At which biaxial strain in the (001) plane does the strain normal to the plane of TlAgI2 (I4/mcm) reach −0.4 %, within 0.1 %? Answered by PBEsol calculations in CP2K 2026.2. Choice of setting is restricted to -1, -0.5, +0.5 and +1 %.

Beginning at −0.5 %: 0.5 %.

The value is too high. Since a crystal that is stretched in a plane usually gets thinner across it, the next setting is +1 %, which gives −0.9 %.

A straight line through the last two runs reaches the target near +0.46 %. The nearest available setting is +0.5 %, which gives −0.5 %.

This is within tolerance, and the search ends after three runs.